Which of 8 films that contain arsenic has an ionisation energy of 5.4 eV, within 0.1 eV, is determined with PW91 in GPAW, the ionisation energy being calculated for one candidate at a time. Structures relaxed previously with PBE were used for these calculations.

Earlier calculations give the following values of the band gap for the candidates.

```
candidate          crystal structure                     film  band gap (eV)
AlGaAsN(11-20)                   R3m                    7.1 Å           0.78
CdSiAs2(11-20)                     –   8 Å, As at the surface           0.34
Al2GaAs3(010)                      –  12 Å, As at the surface           1.09
GaIn2As2P(100)                  Imm2                    6.3 Å           0.54
GaInAsP(010)                      Cm                    6.2 Å           0.56
Al3Ga2As2P3(100)                Imm2                    4.0 Å           2.06
CaGa2As2(11-20)                 R-3m                    8.1 Å           0.25
Al2Ga4Sb4AsP(010)                  –    9 Å, P at the surface           0.66
```

Among films that contain arsenic, a higher ionisation energy is mostly seen where the band gap is larger, according to earlier results. This guides the selection.

AlGaAsN(11-20) is calculated first and yields 4.9 eV.

The result falls short of the target, and a candidate with a larger band gap is therefore chosen, namely Al2GaAs3(010) (1.09 eV). It yields 5.2 eV.

Too low a value is obtained, so the search moves to a larger band gap. For Al3Ga2As2P3(100), with 2.06 eV, the result is 5.8 eV.

The search ends without a match. The band gap of the wanted crystal is placed between 1.09 eV and 2.06 eV by the results so far and by the rule that guided the search. None of the candidates not yet tried lies in that range. Closest was Al2GaAs3(010), at 5.2 eV.